Among 16 crystals that contain aluminium, one with a band gap of 0.85 eV to within 0.10 eV was sought. Candidates were calculated one at a time with PBE in GPAW.

Earlier calculations provide the mean nearest-neighbour distance of each candidate, as given in the table below.

```
candidate,mean nearest-neighbour distance (Å)
TaAl (P4/mmm),2.83
BaHfAl4 (F-43m),2.97
LuAlO3 (R3m),1.95
LiAlAg2 (P4/mmm),2.75
Sc2AlInN4 (P4/mmm),2.12
Cs2AlCuI6 (P4/mmm),3.06
Al4AsP3 (P-43m),2.40
LuAl2BiO6 (R3),1.99
Al2O3 (R-3),1.87
AlH2F (P4/mmm),1.74
TiAl (P-6m2),2.82
Al3Ga3SbAs5 (P3m1),2.50
Sc4AlInIr2 (Pmmm),2.86
Al2SnO5 (P-1),1.90
Al4AsP3 (Pm),2.36
Al3In2As5 (R3m),2.51
```

Since, for crystals that contain aluminium, a larger mean nearest-neighbour distance has mostly been found together with a smaller band gap, this trend served as a guide for the choice.

The first candidate is Cs2AlCuI6, with a calculated band gap of 0.00 eV.

Since the value is below the target, the next choice is TaAl, whose mean nearest-neighbour distance is smaller at 2.83 Å. The result is 0.00 eV.

Since the value falls short, a candidate with a smaller mean nearest-neighbour distance comes next. That is Al3In2As5 (2.51 Å), which gives 0.54 eV.

Joining the last two results by a straight line gives an estimated mean nearest-neighbour distance of about 2.33 Å, and Al4AsP3 (Pm), with 2.36 Å, is the closest candidate left. Its result is 0.48 eV.

This step, to Al4AsP3 (Pm), took the result away from the target despite the rule of thumb, and the mean nearest-neighbour distance is therefore not all that matters. Since the value falls short, a candidate with a smaller mean nearest-neighbour distance comes next. That is Sc2AlInN4 (2.12 Å), which gives 0.91 eV.

The search thus ends with this crystal, which meets the target within the tolerance.